We look for a crystal among 16 crystals that contain titanium whose density of states near the Fermi level is 0.37 states/eV per atom, to within 0.04 states/eV per atom. Each candidate is calculated in turn with SCAN, using GPAW. Before these calculations, all structures were relaxed with r2SCAN.

Known values of the mean atomic mass for the candidates are collected in this table.

| candidate | mean atomic mass (u) |
|---|---|
| TiSb (rock salt) | 84.8 |
| HfTi5Sn4 (P4/m) | 89.3 |
| TiVSi4 (F222) | 35.2 |
| ZrTiSi (R3m) | 55.7 |
| Hf2TiMoSi4 (Pmmm) | 76.6 |
| TiGe (P6_3/mmc) | 60.2 |
| TiNb2CoCu6 (P4mm) | 67.4 |
| Ti3TaSi4 (Pmmm) | 54.6 |
| TiGe2 (Fddd) | 64.4 |
| TiCd (R-3m) | 80.1 |
| Ti2SiGe3 (C2) | 57.0 |
| TiPd (CsCl type) | 77.1 |
| TiNbSi2Ge2 (C2) | 57.0 |
| TiCu (P4/nmm) | 55.7 |
| ZrTiGe (R3m) | 70.6 |
| TiSb (zinc blende) | 84.8 |

The choice of candidates is guided by earlier results for crystals that contain titanium, in which a higher mean atomic mass mostly came with a higher density of states near the Fermi level.

A first calculation, for TiCd, yields 0.80 states/eV per atom. That is above the target, so we choose TiGe, whose mean atomic mass of 60.2 u is lower. It gives 0.28 states/eV per atom. From a linear estimate through the last two results, the target lies near a mean atomic mass of 63.6 u. The closest remaining candidate is TiGe2, at 64.4 u, which gives 0.34 states/eV per atom. This crystal therefore meets the requirement, which completes the search.